The aim is to find which of 13 crystals of space group Pmm2 has a Debye temperature of 697 K, within 20 K. The Debye temperature is calculated for one candidate at a time with PET-OMat-S in UPET 0.3.1. The following values of the volume per atom come from earlier calculations on the candidates.

| candidate | volume per atom (Å³) |
|---|---|
| ZrWN2 | 11.206 |
| NiCuAgSn | 15.476 |
| TiWGe2 | 15.897 |
| FeAg3 | 16.539 |
| Co3Ni2Pt3 | 12.783 |
| NbMoN2 | 10.612 |
| Ni3Cu3Si2 | 11.271 |
| Ti3Al3Ru2 | 15.085 |
| AlIn5As4P2 | 27.399 |
| CoCuAg2 | 14.768 |
| Ti3NbSi4 | 15.292 |
| NiW | 13.496 |
| Nb3MoN4 | 10.855 |

The candidates are crystals of space group Pmm2. For such crystals of space group Pmm2, earlier results link a larger volume per atom with a lower Debye temperature in most cases. The choice relies on this link.

The first calculation, for AlIn5As4P2, yields a Debye temperature of 269 K. The value falls short of the target, so the search moves to a smaller volume per atom. FeAg3, at 16.539 Å³, gives 245 K. Contrary to the expected trend, FeAg3 moved the value away from the target. The volume per atom is therefore not the only factor, and the search goes on. Since the value is below the target, a crystal with a smaller volume per atom is chosen next. This is NbMoN2 (10.612 Å³), which gives 699 K. The value falls inside the tolerance. This is the crystal the search was for.